Here the goal is a minimum direct gap of 2.032 eV for BaCaTi2O6 (P4/mmm), to within 0.004 eV, by adjusting the biaxial strain in the (001) plane. I did the calculations with PBEsol in VASP. My runs are limited to -0.75, 0, +0.75 and +1.5 %, with nothing in between.

My first run was at 0 %, which gives 2.064 eV.

That is too high, and one run doesn't tell me which way to go, so I made a second run at +0.75 %. It gives 2.034 eV. That meets the target within the tolerance, after two runs.